This section searches 11 crystals of two elements for one with an elastic constant C12 of 111 GPa, within 5 GPa, calculating one candidate at a time with PET-OMat-S+D3(BJ) in UPET.

Known values of mean nearest-neighbour distance, from earlier calculations, are collected in the table below for all candidates.

```
candidate    structure  mean nearest-neighbour distance (Å)
Sc4C3             R-3m                               2.1772
GaP               R-3m                               2.2872
AlP               R-3m                               2.2937
InSe             P-6m2                               2.6636
HgTe       zinc blende                               2.8377
MoSe2         P6_3/mmc                               2.5255
ZrO2          P4_2/nmc                               2.0761
In2O3            P-3m1                               2.1721
WSe2          P6_3/mmc                               2.5354
BP                R-3m                               1.8520
HgTe          wurtzite                               2.8361
```

Since earlier results for crystals of two elements show a lower elastic constant C12 mostly where the mean nearest-neighbour distance is larger, the candidates are chosen with this in mind.

1. First comes HgTe (zinc blende), whose elastic constant C12 comes out as 35 GPa.
2. The next candidate, MoSe2, has a smaller mean nearest-neighbour distance (2.5255 Å), as the last result was too low. It gives 47 GPa.
3. Too low. Moving to a smaller mean nearest-neighbour distance, the next choice is Sc4C3 (2.1772 Å), which yields 112 GPa.

The target of 111 GPa is met within the tolerance by this crystal, and no further candidates are needed.